## Biaxial strain in the (0001) plane as a means of setting the density of GaInSeS (P3m1)

For GaInSeS (P3m1), the biaxial strain in the (0001) plane is sought that yields a density of 4.69 g/cm³, with a tolerance of 0.02 g/cm³. Answers are obtained from PBE+D3(BJ) calculations carried out with GPAW. Runs could be performed exclusively at -2.4, -1.2, 0, +1.2 and +2.4 %, and no intermediate settings were considered.

An initial calculation at -1.2 % yields 4.93 g/cm³. The value obtained so far is too high. Since stretching a crystal usually lowers its density, the next run used +1.2 %, which gave 4.77 g/cm³. The straight line through the preceding two runs meets the target at roughly +2.4 %. At the nearest available setting, +2.4 %, the result is 4.70 g/cm³. The result agrees with the target of 4.69 g/cm³ within the tolerance, which concludes the search.